Search among films that contain oxygen for a target ionisation energy

Starting from 9 films that contain oxygen, candidates were calculated one by one with PBEsol in VASP to find one with an ionisation energy of 5.50 eV, within 0.08 eV.

For each candidate, the mean nearest-neighbour distance from earlier calculations is given here.

| candidate | crystal structure | film | mean nearest-neighbour distance (Å) |
|---|---|---|---|
| ScOF(010) | P2_1/c | 7.7 Å | 1.9957 |
| CsAuO(100) | Cmcm | 8.7 Å | 2.3197 |
| Ba2SnO4(001) | I4/mmm | 19.9 Å | 2.2497 |
| TeO2(001) | P4_32_12 | 9.3 Å | 1.8944 |
| Sr2MgWO6(100) | I4/m | 8.3 Å | 1.9851 |
| LaGdO3(11-20) | P3m1 | 3.8 Å | 2.1737 |
| Cu2O(111) | Pn-3m | 9.8 Å | 1.8295 |
| MgO(11-20) | wurtzite | 16.5 Å | 1.9532 |
| Li2NbBiO6(11-20) | R-3 | 7.8 Å | 1.9381 |

Candidates were chosen using a trend seen in earlier results for films that contain oxygen, where a larger mean nearest-neighbour distance mostly came with a lower ionisation energy. The first candidate was LaGdO3(11-20), with an ionisation energy of 4.25 eV. This was too low, so a crystal with a smaller mean nearest-neighbour distance came next: Sr2MgWO6(100), with a mean nearest-neighbour distance of 1.9851 Å. It gave 5.41 eV. The straight line through the two latest results met the target at a mean nearest-neighbour distance of about 1.9705 Å, and MgO(11-20), at 1.9532 Å, was the nearest candidate left. It gave 5.70 eV. The search ended without a match. Based on the results obtained and the rule that guided the search, the wanted crystal was expected to have a mean nearest-neighbour distance between 1.9532 Å and 1.9851 Å, but none of the untried candidates fell in that range. The closest result was that of Sr2MgWO6(100), at 5.41 eV.